Screening of crystals that contain niobium for a set formation energy

PET-OMat-S calculations in UPET 0.3.1 are run one candidate at a time to find which of 13 crystals that contain niobium has a formation energy of -0.4290 eV/atom, within 0.0400 eV/atom. The table below lists the mean nearest-neighbour distance of each candidate, taken from earlier calculations.

```
candidate  structure  mean nearest-neighbour distance (Å)
YNbMo4         F-43m                               2.8487
Nb2SiN        P4/mmm                               2.4135
Nb4C3           R-3m                               2.2094
TaNbVCN2          Pm                               2.0695
TiNbVN3        P-6m2                               2.1355
NbW3C4          Imm2                               2.2030
NbAl3         I4/mmm                               2.7275
TaNb3N4        P-6m2                               2.2216
Nb2W3Mo3        R-3m                               2.7759
NbWMo2          P2/m                               2.7602
HfNbC2        P4/mmm                               2.2818
Nb5Mn5Si6       P31m                               2.4874
Nb3C2       P6_3/mmc                               2.1827
```

Earlier results for crystals that contain niobium show that those with a larger mean nearest-neighbour distance mostly have a higher formation energy, and this guides the choice.

Starting with Nb4C3, the formation energy comes out as -0.5182 eV/atom.

Too low. Next comes TaNb3N4, whose mean nearest-neighbour distance is larger at 2.2216 Å, and it gives -1.0816 eV/atom.

Contrary to the rule of thumb, the value for TaNb3N4 is further from the target, so more than mean nearest-neighbour distance matters. The search proceeds. NbAl3 follows, as its mean nearest-neighbour distance of 2.7275 Å is larger and the last result was too low. The result is -0.4200 eV/atom.

Here the result falls within the tolerance, identifying this crystal as the one looked for.